### Determination of the pressure at which ScTaPb2O6 (P4/mmm) attains a target band gap

The question addressed was at which pressure the band gap of ScTaPb2O6 (P4/mmm) attains 3.18 eV, within 0.01 eV. It was answered by HSE06 calculations performed with VASP 6.6.1. The geometries used were obtained from a preceding relaxation with r2SCAN. Only the settings 0, 4, 8 and 16 GPa can be used for the runs.

The first run, at 4 GPa, gave 3.12 eV. The first value lies below the target. To establish which way to proceed, a second run was carried out at 0 GPa. The result was 3.18 eV. The target of 3.18 eV is thus met within the tolerance, and the search is ended after two runs.